At which biaxial strain in the (001) plane does the density of SrAg2 (Imma) come to 6.182 g/cm³, within 0.010 g/cm³? We answer this with PBE calculations in VASP 6.6.1. Calculations are available only at 0, +1, +2 and +3 %.

A first run at 0 % returns 6.374 g/cm³. The value so far is too high. Since stretching a crystal usually lowers its density, the next run used +2 %, which gave 6.241 g/cm³. A straight line through the two most recent points meets the target near +2.9 %. The run at +3 %, the nearest possible setting, yields 6.177 g/cm³. This value falls within the tolerance, and no further runs are needed.

The table below lists every run described above, in chronological order.

| strain (%) | density (g/cm³) |
|---|---|
| 0 | 6.374 |
| 2 | 6.241 |
| 3 | 6.177 |